At what biaxial strain in the (0001) plane does the density of states near the Fermi level of TiNbTeSe3 (P3m1) reach 0.802 states/eV per atom, to within 0.009 states/eV per atom? Calculations with LDA in GPAW answer the question. Before any of these values were calculated, the structures were relaxed using r2SCAN+rVV10. The calculations can only be run at a fixed set of settings, however: -1.5, -0.75, 0, +0.75 and +1.5 %.

At 0 %, the starting point, the result is 0.881 states/eV per atom. This is above the target, but one run alone cannot say in which direction to move. A second run at -0.75 % gives 0.838 states/eV per atom. Drawing a straight line through the two most recent results puts the target near -1.38 %. We run at -1.5 %, the closest setting on offer, and get 0.806 states/eV per atom. This falls within the tolerance of the target, and the search ends after three runs.

Below, the runs are listed one by one, in the same order as they were performed.

```
strain (%)  DOS within 0.2 eV of the Fermi level (states/eV per atom)
0                                                               0.881
-0.75                                                           0.838
-1.5                                                            0.806
```